Biaxial strain in its plane as a control parameter for the minimum direct gap of MoTe2 (single layer)

At which biaxial strain in its plane does the minimum direct gap of MoTe2 (single layer) reach 1.195 eV, within 0.009 eV? This section answers the question with LDA calculations in VASP. Calculations are available only at -1, -0.5, 0, +0.5 and +1 %.

The initial run is made at +1 % and gives 1.147 eV.

A value that is too low at the extreme setting of the range leaves only one direction open. The search continued with 0 % and obtained 1.236 eV.

A straight line through the previous two results crosses the target at about +0.46 %. Taking the nearest available setting, +0.5 %, yields 1.191 eV.

The run at +0.5 % gives 1.191 eV, which meets the target of 1.195 eV. The search took three runs.